We searched for the biaxial strain in the (001) plane that brought the band gap of SiGeN2O (Cc) to 3.905 eV, within 0.020 eV, using PBE calculations performed with GPAW 26.7.0. The grid of settings comprised -3, -1.5, 0, +1.5 and +3 % only.

At 0 %, the initial calculation yielded 3.688 eV. As the first result lay below the target and its dependence on the setting was not yet known, the next run was made at +1.5 %. This gave 3.426 eV.

A linear estimate from the last two runs placed the target near -1.2 %, so the next run was made at -1.5 %, the closest available setting. It gave 3.844 eV. The change was in the right direction but insufficient. Continuing to -3 % gave 3.904 eV. With 3.904 eV at -3 %, the target was reached after four runs.